## Search over strain along [100] under uniaxial stress for a target volume per atom of W2Mo (Fmmm)

This search looked for the strain along [100] under uniaxial stress that brought the volume per atom of W2Mo (Fmmm) to 16.16 Å³, within 0.02 Å³, using PET-OMat-S calculations in UPET. Only -3, -1.5, 0, +1.5 and +3 % were available as settings for the runs.

A first run was made at 0 %, giving 16.05 Å³. At this point the result was too low. It is known that stretching a crystal usually gives it more volume, so the search moved to +3 %. This gave 16.27 Å³. The straight line through the two latest points met the target at about +1.5 %. At +1.5 %, the nearest available setting, the result was 16.16 Å³. The result matched the target of 16.16 Å³ within the tolerance, and no further runs were made.